## Finding the strain along [11-20] under uniaxial stress at which Mg2Zn3SeS4 (R3m) reaches a target band gap

We want the strain along [11-20] under uniaxial stress at which Mg2Zn3SeS4 (R3m) has a band gap of 1.64 eV. A tolerance of 0.01 eV is allowed. The runs use PBE in VASP. Runs are possible only at 0, +1.5, +3 and +4.5 %.

At +4.5 %, the first run gives 1.59 eV. As the first run was made at an end of the range and fell short, there is just one direction left to explore. Trying +3 % gives 1.64 eV. The tolerance is met, and no further run is needed.